# Setting the density of CaCoSi2O6 (C2/c) through the strain along [010] under uniaxial stress

The task was to find, by calculation with rigid-ion Morse in LAMMPS 22 Jul 2025, the strain along [010] under uniaxial stress at which CaCoSi2O6 (C2/c) has a density of 3.698 g/cm³ within 0.004 g/cm³. Keep in mind that we can run it at -2, -1, 0, +1 and +2 %, and at no other setting.

I started at +2 %, which gave 3.650 g/cm³. Up to now the value is too low. It is known that stretching a crystal usually lowers its density. Following that, the search moves on to +1 %, where the result is 3.672 g/cm³. Going by a straight line through the last two points, the target should be reached near -0.2 %. The nearest available setting, 0 %, gave 3.695 g/cm³. This result is close enough to 3.698 g/cm³, so no further runs are needed. The search took three runs in total.

Here are all the runs described above, in the order I made them.

| strain (%) | density (g/cm³) |
|---|---|
| 2 | 3.650 |
| 1 | 3.672 |
| 0 | 3.695 |